The task is to find the strain along [001] under uniaxial stress at which the c-axis Drude plasma energy of In2Au (antifluorite) reaches 7.408 eV, within 0.007 eV. Calculations with PBEsol in the unnamed plane-wave code answer this. Calculations are available only at -1, -0.5, +0.5 and +1 %.

At +1 %, the first run gives 7.455 eV. A value that is too high came from the first run. That run used a setting at the end of the range. The remaining candidates all lie on one side. +0.5 % comes next. The result is 7.420 eV. The change was in the right direction but too small. So the search moves on to −0.5 %. The value there is 7.386 eV. Between −0.5 % and +0.5 % there is no further setting. Their results enclose the target of 7.408 eV. Neither lies within the tolerance. +0.5 % is closest, with 7.420 eV. The target would be reached at about +0.15 % on a straight line.